### A crystal with a given net spin moment per atom among crystals that contain gadolinium

Among 10 crystals that contain gadolinium, we look for one with a net spin moment per atom of 3.54 μB, to within 0.08 μB. Candidates are calculated one after another with PBEsol in the unnamed code. Table: mean nearest-neighbour distance for each candidate, taken from earlier calculations.

| candidate | structure | mean nearest-neighbour distance (Å) |
|---|---|---|
| GdFe3 | R-3m | 2.5257 |
| GdCoNi4 | Cmmm | 2.4510 |
| Gd3YCu2O8 | Amm2 | 2.1042 |
| LaGdCuO4 | I4mm | 2.1431 |
| Gd4BiSbS4 | P4/mmm | 2.8509 |
| LaGdCuO4 | Cmmm | 2.1440 |
| LiGdSe2 | R-3m | 2.8194 |
| GdCu | CsCl type | 2.9822 |
| GdScO3 | Pnma | 2.1150 |
| GdPt3 | Cu3Au type | 2.8854 |

The choice of candidate rests on a trend from earlier results for crystals that contain gadolinium. Those with a larger mean nearest-neighbour distance mostly show a larger net spin moment per atom. The calculation for LaGdCuO4 (I4mm), the first candidate, gives 1.00 μB. Below the target: the next choice is GdCu, with a larger mean nearest-neighbour distance of 2.9822 Å, giving 3.57 μB. This crystal is the one sought, and the search ends.